Of 13 crystals that contain phosphorus, one was sought with a density of 4.3 g/cm³, within 0.2 g/cm³. The density was calculated candidate by candidate, using vdW-DF-C09 in SIESTA 5.4.2.

The mean atomic mass of each candidate was already known:

\begin{tabular}{lrr}
\hline
candidate & structure & mean atomic mass (u) \\
\hline
In4BP5 & Cm & 62.50 \\
AlSbAsP & R3m & 63.66 \\
GaInAsP & Pmm2 & 72.61 \\
Al7InAs3P5 & Cm & 42.71 \\
RbAlPBr & Cc & 55.83 \\
Al3AsPN & Imm2 & 33.47 \\
PdP2 & I4/mmm & 56.12 \\
TaP & WC type & 105.96 \\
In8SbAs2P5 & R3m & 84.06 \\
AlIn3BP5 & Cm & 53.71 \\
Al8SbAs2P5 & R3m & 40.15 \\
Ga8SbAs2P5 & R3m & 61.52 \\
Nb2AsP & Imm2 & 72.93 \\
\hline
\end{tabular}

Earlier results for crystals that contain phosphorus showed that those with a higher mean atomic mass mostly had a higher density. This guided the choice of candidates. First candidate: In8SbAs2P5. Its density came out as 5.0 g/cm³. Too high, so a crystal with a lower mean atomic mass was taken next: Nb2AsP (mean atomic mass 72.93 u). It gave 7.3 g/cm³. Contrary to the guide, Nb2AsP gave a result further from the target, which showed that the mean atomic mass was not all that counted. Search continued. Result too high. Moved to a lower mean atomic mass with Al7InAs3P5 (42.71 u): 3.2 g/cm³. A straight line through the last two results put the target at a mean atomic mass of about 50.82 u. Of those left, AlIn3BP5 came nearest (53.71 u) and gave 4.2 g/cm³. That matched the target of 4.3 g/cm³ within the tolerance, and the search among crystals stopped here.